The aim was to find the biaxial strain in the (001) plane at which the density of CoNi5Ir2Si8 (Pm) reached 7.544 g/cm³, within 0.020 g/cm³. This was determined by calculations with PBE in VASP. Only the settings 0, +1.5, +3 and +4.5 % were open to calculation.

At 0 %, the starting point, the result was 7.779 g/cm³. The result up to this point was too high. Because stretching a crystal usually lowers its density, the setting was changed to +3 %. This gave 7.548 g/cm³. With this value inside the tolerance, the search was complete after two runs.